**Searching crystals that contain zinc for a chosen band gap**

Our goal is a band gap of 3.348 eV, within 0.100 eV, among 11 crystals that contain zinc. We compute the band gap of one candidate after another with LDA (VWN) in FLEUR. The structures come from an earlier relaxation with PBE.

Our starting point is the mean atomic mass of each candidate, listed below.

```
candidate,structure,mean atomic mass (u)
MgZnTe2,P-4m2,86.2
Mg2Zn3O5,R-3m,32.5
CdZnS2,P-4m2,60.5
Zn2SeS,P3m1,60.4
La2TiZnO6,R-3,48.7
ZnNi,CsCl type,62.0
ZnO,rock salt,40.7
Mn2ZnAu,P4/mmm,93.1
Mg3ZnO4,R-3m,25.3
Zn2SeS,P-4m2,60.4
Mg5ZnO6,P2/m,23.6
```

For crystals that contain zinc, earlier results link a higher mean atomic mass to a smaller band gap in most cases. We let this steer the search.

1. We begin the search with Zn2SeS (P-4m2) and obtain 1.230 eV.
2. Too low. A lower mean atomic mass should help, so we try Mg5ZnO6 (23.6 u) and get 3.369 eV.

This is the crystal we are looking for, so the search stops here.